**Screening crystals that contain sulfur by minimum direct gap**

Among 17 crystals that contain sulfur, we look for one with a minimum direct gap of 1.82 eV ± 0.10 eV. Candidates are calculated one by one with mBJ in VASP. The crystal structures had been relaxed with HSE06 before these calculations. The mean atomic mass of each candidate is known in advance and given below.

| candidate | mean atomic mass (u) |
|---|---|
| Ca6SeS5 (P-62m) | 40.0 |
| Zn6SeS5 (P-62m) | 52.6 |
| GeS2 (I-42d) | 45.6 |
| GaInCu2S4 (I-42m) | 55.0 |
| Zn4CdSe3S2 (R3m) | 67.5 |
| CdS (wurtzite) | 72.2 |
| GeS2 (P4_12_12) | 45.6 |
| ZnS (P3m1) | 48.7 |
| CdS (zinc blende) | 72.2 |
| LiAl2AgS4 (I-4) | 37.1 |
| MgS (P3m1) | 28.2 |
| GeSnS4 (I-4) | 53.3 |
| Cd6SeS5 (P-62m) | 76.1 |
| GaCd2AuS4 (I-42m) | 77.5 |
| Be2Cd3Se4S (I-4m2) | 70.3 |
| CdCu2GeSe2S2 (C2) | 66.8 |
| CdS (P3m1) | 72.2 |

Earlier calculations on crystals that contain sulfur show mean atomic masses and minimum direct gaps mostly moving in opposite directions: a higher mean atomic mass tends to come with a smaller minimum direct gap. The search relies on this.

The first calculation, for MgS, gives a minimum direct gap of 5.06 eV. The last result is above the target, so CdS (zinc blende) follows, whose mean atomic mass of 72.2 u is higher. It yields 2.60 eV. To bring the value down, the next choice has a higher mean atomic mass: GaCd2AuS4, with 77.5 u, giving 1.49 eV. A straight line through the last two results puts the target at a mean atomic mass of about 75.9 u. Of the remaining candidates, Cd6SeS5 comes nearest (76.1 u) and gives 1.90 eV. This crystal is the match, and the search concludes.